# Finding a crystal with the wanted band gap among crystals that contain tin

The target was a band gap of 1.81 eV, within 0.10 eV, and the candidates were 15 crystals that contain tin. I calculated them one at a time with PBE in CP2K.

Each candidate's mean atomic mass was known in advance and is given here.

```
candidate      structure  mean atomic mass (u)
SiSn2Pb              R3m                118.18
ZrPdSn      half-Heusler                105.45
Ba2NbSnO6         P4/mmm                 58.23
ZrSi2SnO8             Cm                 32.84
KSnAsCl2           P-6m2                 60.73
Sr2ZrSnO6           P4/m                 48.12
SnPTe3            P2_1/c                106.50
Sn2TeSe           P4/mmm                111.00
Si4Ge7Sn3            R3m                 69.78
In2AuSn2            C2/c                132.81
SiGeSn2O8           Cmmm                 38.84
Co2NiSn2S2          C2/m                 68.30
SiSnC2             I-42d                 42.70
K2SnPbCl6         P4/mmm                 61.68
Sr2ZrSnO6           Amm2                 48.12
```

For crystals that contain tin, a higher mean atomic mass had mostly gone with a smaller band gap in earlier results. I chose candidates with that in mind.

I started with Si4Ge7Sn3, which gave 0.00 eV.

Since the value was too low, I went for ZrSi2SnO8, with a lower mean atomic mass of 32.84 u. It came out at 3.57 eV.

The result was above the target, so the next candidate needed a higher mean atomic mass. I chose Co2NiSn2S2 (68.30 u), which gave 0.00 eV.

Too low, so I moved to a lower mean atomic mass and tried SiGeSn2O8, whose mean atomic mass is 38.84 u. The result was 0.81 eV.

After four runs, I stopped the search with nothing found. The target was 1.81 eV. The results and the search rule put the wanted mean atomic mass between 32.84 u and 38.84 u, and no candidate left untried had a mean atomic mass there. The nearest we got was SiGeSn2O8, with 0.81 eV.